Which of 13 crystals that contain rhenium has a mean nearest-neighbour distance of 2.41 Å, within 0.03 Å? We calculate the mean nearest-neighbour distance one candidate at a time with r2SCAN+rVV10 in VASP.

Each candidate comes with a known mean atomic mass, listed below.

```
candidate          mean atomic mass (u)
Re2Cl5O4 (P1)                     55.79
NbReWMoS8 (Pmm2)                  67.95
ReW2MoSe8 (Pm)                   106.80
ReSnSe2S2 (P3m1)                  87.83
ReTe2 (Pa-3)                     147.14
ReWMoO9 (P3m1)                    50.83
Re2S4Cl5 (P1)                     61.63
CsReO4 (I4_1/amd)                 63.85
ReWTe3S (P3m1)                   130.82
TaReSe2S2 (P3m1)                  98.20
ZrReTe2S2 (P-6m2)                 99.46
ReMo3Se8 (Imm2)                   92.15
ReB (Cmcm)                        98.51
```

For crystals that contain rhenium, earlier results show that the mean nearest-neighbour distance mostly rises with the mean atomic mass, with a higher mean atomic mass giving a larger mean nearest-neighbour distance. This steers the search.

The first candidate is Re2Cl5O4, and its mean nearest-neighbour distance comes out at 1.96 Å.

Too low. We therefore turn to ZrReTe2S2, whose mean atomic mass is higher at 99.46 u, and obtain 2.67 Å.

By linear estimate from the last two results, the target lies near a mean atomic mass of 83.47 u. The closest remaining candidate, ReSnSe2S2 at 87.83 u, gives 2.54 Å.

A linear estimate from the last two results suggests a mean atomic mass of roughly 76.20 u. The closest remaining candidate is NbReWMoS8, with 67.95 u, whose calculation yielded 2.40 Å.

With 2.40 Å, NbReWMoS8 reaches the target of 2.41 Å. The search takes four runs.